Setting the mean nearest-neighbour distance of Ti4AlInO2 (P-6m2) by variation of biaxial strain in the (10-10) plane

For Ti4AlInO2 (P-6m2), the biaxial strain in the (10-10) plane is varied until the mean nearest-neighbour distance comes to 2.337 Å within 0.002 Å. Method: PBE, program: Quantum ESPRESSO 7.5. The available settings are limited to -1.6, -0.8, 0, +0.8 and +1.6 %.

At -1.6 %, 2.297 Å is obtained.

Result so far: too low. It is known that stretching a crystal usually moves its atoms apart. Accordingly, 0 % was run next and gave 2.320 Å.

Right direction, too short a step. A run further on, at +1.6 %, gives 2.336 Å.

The value is within the tolerance, and the search was stopped here, after three runs.